Tuning the density of GeSnO4 (Cmmm) by biaxial strain in the (010) plane

The aim was to find the biaxial strain in the (010) plane at which the density of GeSnO4 (Cmmm) came to 6.465 g/cm³, within 0.030 g/cm³. The runs used rigid-ion Morse in LAMMPS. Only a fixed set of settings was available for the simulations: -3, -1.5, 0, +1.5 and +3 %.

The first run, at 0 %, gave 6.644 g/cm³. With the current value too high, the search drew on a basic fact: stretching a crystal usually lowers its density. Following it, the next run was made at +3 % and gave 6.327 g/cm³. According to a linear estimate from the last two points, the target lay at about +1.7 %. The run at +1.5 %, the nearest setting, gave 6.484 g/cm³. That settled it. The result lay within the tolerance, and three runs had been enough.